We are looking for a crystal among 8 films that contain oxygen with an electron affinity of 3.892 eV, give or take 0.100 eV. Each candidate is calculated in turn with LDA in VASP. These calculations start from structures that had already been relaxed with r2SCAN. Here is the band gap of each candidate, taken from earlier calculations.

| candidate | crystal structure | film | band gap (eV) |
|---|---|---|---|
| V2O5(010) | Pmmn | 11.7 Å | 1.06 |
| TaAlO4(110) | I4_1md | 9.2 Å | 2.90 |
| MgBi2O6(100) | P4_2/mnm | 7.3 Å | 0.78 |
| MgV2O6(010) | C2/m | 6.9 Å | 2.63 |
| LaCO(010) | C2/m | 7.9 Å | 2.71 |
| HfSnO4(100) | Cmmm | 10.2 Å | 1.11 |
| CO2(100) | P4_12_12 | 8.1 Å | 4.69 |
| BSbO4(110) | I4_1/amd | 4.4 Å | 1.51 |

The choice is guided by a trend seen in earlier results for films that contain oxygen: the ones with a larger band gap mostly have a smaller electron affinity.

Our first calculation is for MgBi2O6(100). The result is 7.328 eV. To bring the value down, we choose a crystal with a larger band gap, namely TaAlO4(110) (2.90 eV). The result is 5.323 eV. A linear estimate based on the last two results lands at a band gap of about 4.41 eV. The nearest remaining candidate, CO2(100) (4.69 eV), gives 3.949 eV. So this crystal matches within the tolerance, and the search stops here.